## ScInN2 (R-3m): minimum direct gap as controlled by biaxial strain in the (0001) plane

The question addressed here is what biaxial strain in the (0001) plane gives ScInN2 (R-3m) a minimum direct gap of 2.40 eV, to within 0.03 eV. Each step is a calculation with PBEsol, carried out in GPAW. The available settings are limited to 0, +1.2, +2.4 and +3.6 %.

Starting at 0 %, the value obtained is 2.60 eV. The first run used a setting at one end of the available range, and its value was too high. Only settings on one side therefore remain, and the next is +1.2 %, which gives 2.41 eV. This is within the tolerance of the target, so the search ends here.